Which of 12 crystals that contain lithium has a band gap of 2.25 eV, within 0.20 eV? The band gap is calculated for one candidate at a time with HSE06 in VASP. Structural relaxation was done beforehand with r2SCAN, a different method from that of the calculations themselves.

Below, each candidate is listed with its mean atomic mass, which is known beforehand.

| candidate | structure | mean atomic mass (u) |
|---|---|---|
| LiInS2 | R-3m | 46.47 |
| Li6SbPTe8 | Amm2 | 75.95 |
| Sr2Li2SeSF2 | P4mm | 42.27 |
| NaLi2As | Heusler | 27.95 |
| LiInC | half-Heusler | 44.59 |
| Li2GePbS4 | I-42m | 52.74 |
| Li2GeO3 | Cmc2_1 | 22.42 |
| Li2SnF6 | P-31m | 27.40 |
| LiTaS2 | P6_3/mmc | 63.00 |
| Li5NCl2 | R-3m | 14.95 |
| LiYCu2P2 | P-3m1 | 47.48 |
| Li2TaBiO6 | R3 | 49.98 |

In earlier results for crystals that contain lithium, mean atomic mass and band gap have mostly moved in opposite directions, a higher mean atomic mass going with a smaller band gap. This helps decide which candidate to try.

1. For the first candidate, Li2SnF6, the result is 7.75 eV.
2. To bring the value down, a crystal with a higher mean atomic mass is chosen: LiTaS2, at 63.00 u. It gives 0.60 eV.
3. On a straight line through the two latest results, the target corresponds to a mean atomic mass near 54.78 u. Next is Li2GePbS4, the closest of those left at 52.74 u. It gives 3.07 eV.

The search ended without a match. Judging by the results so far and the rule that guided the search, the wanted crystal should have a mean atomic mass between 52.74 u and 63.00 u, but none of the untried candidates falls in that range. The closest result was that of Li2GePbS4, at 3.07 eV.